At what number of layers does WTe2 (R3m) reach a minimum direct gap of 0.947 eV, to within 0.009 eV? I run PBE calculations in VASP 6.6.1 to answer that. For the structures, I rely on relaxations done with rVV10 before the present calculations. The available runs cover 1, 2, 3 and 4 layers, with nothing in between.

My first run is at 1 layer. It gives 1.012 eV. The first run was made at an extreme of the available settings, and the value obtained was too high. Only the settings on one side therefore remain, and 2 layers is taken next. It gives 0.945 eV. That is within the tolerance, and the search stops here.